Problem: at which pressure does the volume per atom of BeSe (NiAs type) reach 14.23 Å³, within 0.05 Å³? Calculations with r2SCAN in the unnamed code answer this. The setting must be one of 0, 2, 4, 6 and 8 GPa, as no other runs are possible.

At 0 GPa, the first run gives 14.84 Å³.

The value so far is too high. Since pressure lowers the volume per atom, the next setting is 4 GPa, which gives 14.26 Å³. Here the result meets the target of 14.23 Å³ within the tolerance, and the search is finished.